### The minimum direct gap of crystals that contain lutetium: a search for a target value

Out of 9 crystals that contain lutetium, we look for a crystal whose minimum direct gap comes to 2.9 eV, allowing 0.1 eV. Its minimum direct gap is computed candidate by candidate with LDA in FLEUR. The structures used here were not relaxed with the same method but had been relaxed beforehand with PBE.

Each candidate's mean atomic mass, known beforehand, appears in the table that follows.

| candidate | mean atomic mass (u) |
|---|---|
| LaLuAl2O6 (P4/mmm) | 46.4 |
| CsLuS2 (R-3m) | 93.0 |
| LaLuF6 (P2/m) | 53.5 |
| LuNbO4 (P-4m2) | 55.3 |
| LuTaO4 (P-4m2) | 70.0 |
| LaLuAl2O6 (Imm2) | 46.4 |
| KLuS2 (R-3m) | 69.5 |
| Ba2LuNbO6 (Fm-3m) | 63.9 |
| LuScO3 (I4/mcm) | 53.6 |

In earlier results for crystals that contain lutetium, a higher mean atomic mass has mostly been accompanied by a smaller minimum direct gap. We use this trend to decide which of the candidates to examine. The search begins with LuTaO4, which yields 2.6 eV. Since the value lies below the target, we turn to a crystal with a lower mean atomic mass, namely Ba2LuNbO6 with 63.9 u, and obtain 2.9 eV. This is within the tolerance around the target of 2.9 eV, so the crystal sought has been found.